Among 9 selenium-doped crystals that contain nitrogen, we look for a substitution energy of 0.9 eV within 0.2 eV. Candidates are run one after another, with r2SCAN in the unnamed code.

For each candidate, the distance to the site's neighbours is known from earlier calculations:

| candidate | crystal structure | defect | mean distance to neighbours (Å) |
|---|---|---|---|
| WN | WC type | Se-doped, cell of 36 atoms | 2.42 |
| Al2PN | C222 | Se-doped, +0.8% biaxial strain in the (110) plane, cell of 32 atoms | 2.42 |
| MgCN2 | R-3m | Se-doped, cell of 64 atoms | 1.72 |
| Zn2PN3 | Cmc2_1 | Se-doped, cell of 36 atoms | 2.32 |
| GaAlN2 | P3m1 | Se-doped, cell of 48 atoms | 2.31 |
| AlIn5N6 | P3m1 | Se-doped, cell of 36 atoms | 2.59 |
| Zr2CN | R-3m | Se-doped, cell of 28 atoms | 2.56 |
| Ga2PN | P3m1 | Se-doped, cell of 36 atoms | 2.42 |
| Hf3TiC2N2 | P4mm | Se-doped, cell of 32 atoms | 2.51 |

In selenium-doped crystals that contain nitrogen, a lower substitution energy mostly goes with a larger distance to the site's neighbours, according to earlier results. This guides the search.

We calculate Se-doped Hf3TiC2N2 first and get 2.8 eV. Too high. Next is Se-doped AlIn5N6, whose distance to the site's neighbours is larger, at 2.59 Å. The result is 0.8 eV. That matches 0.9 eV. The search ends after two runs.